Question: which of the 13 films with (010) faces has a band gap of 2.183 eV, within 0.090 eV? I calculate the band gap with PBEsol in GPAW, one candidate at a time.

For each candidate the mean nearest-neighbour distance is already known from earlier calculations, as follows.

```
candidate       crystal structure                     film  mean nearest-neighbour distance (Å)
AlGa2As3(010)                Imm2                    6.0 Å                                2.454
Si3Ge4C(010)                   Cm                    9.4 Å                                2.166
ZnCd3Se3S(010)                 Cm                    6.2 Å                                2.460
Ta2VC3(010)                  Immm                    6.5 Å                                2.099
Zn3SeS2(010)                 Imm2                   11.6 Å                                2.302
WMo(010)                     Cmmm                    8.9 Å                                2.654
Ga4TeSe5(010)                   –  12 Å, Te at the surface                                2.401
NbVO5(010)                     Cm                    3.7 Å                                1.734
ScOF(010)                  P2_1/c                    5.1 Å                                1.947
Pt2Se3S(010)                   Cm                    5.6 Å                                2.389
Sn3Te2Se(010)                C2/m                   19.7 Å                                2.945
TaNbP2(010)                  Pmm2                   14.9 Å                                2.481
ScCu(010)                    Cmcm                   14.8 Å                                2.645
```

For films with (010) faces, earlier results suggest that the band gap is mostly smaller where the mean nearest-neighbour distance is larger. I pick candidates on that basis. The first crystal I calculate is Pt2Se3S(010), with a band gap of 0.000 eV. Since the value is too low, I pick NbVO5(010), whose mean nearest-neighbour distance is smaller at 1.734 Å. Result: 2.233 eV. This crystal meets the target of 2.183 eV, and the search is over.